MgZn5O6 (R3): finding the pressure that gives the wanted density

The question is at what pressure the density of MgZn5O6 (R3) reaches 5.187 g/cm³, to within 0.010 g/cm³. It is answered by calculations with SevenNet-l3i5+D3(BJ) in SevenNet. Runs can only be done at 0, 2, 4 and 6 GPa. Nothing in between is available.

At 0 GPa the calculation returns 5.109 g/cm³.

Current result too low. Physically, pressure raises the density. That points towards 2 GPa, which returns 5.184 g/cm³.

That is within the tolerance of the target, so the search stops here after two runs.